### On the share of Sn replaced by Si at which Sn (diamond) attains a set bulk modulus

Target: a bulk modulus of 87.7 GPa for Sn (diamond), within 2.0 GPa, reached by adjusting the share of Sn replaced by Si. Each run is a PET-OMAD-S calculation in UPET 0.3.1. Runs are restricted to the settings 0, 12.5, 62.5, 75 and 100 %.

A first run at 0 % gives 41.8 GPa. An extreme setting was used first and produced a result below the target. Only one side of the range is left to search. 62.5 % gave 64.0 GPa.

Progress was made in the right direction, but more is needed. A run at 75 % gives 71.2 GPa. The step went the right way and fell short, so 100 % is tried next. It gives 87.8 GPa. This is close enough to the target. The search was completed in four runs.